For Ba2CaWO6 (I4/m), the biaxial strain in the (110) plane is varied until the minimum direct gap reaches 2.90 eV within 0.01 eV. All runs use vdW-DF in SIESTA. The workflow accepts -4.5, -3, -1.5 and 0 % as settings and no others.

The search starts at 0 %, where the result is 2.79 eV. With the first run at an end of the range and its value too low, only one direction is left to explore. The workflow continues with -1.5 %: 2.82 eV.

The linear estimate from the last two runs is about -5.5 %. The run at -4.5 %, the closest available setting, gives 2.90 eV. That lies within the tolerance, which ends the search.

For reference, the runs described above appear below in the order of execution.

```json
[
  {"strain (%)": 0, "minimum direct gap (eV)": 2.79},
  {"strain (%)": -1.5, "minimum direct gap (eV)": 2.82},
  {"strain (%)": -4.5, "minimum direct gap (eV)": 2.90}
]
```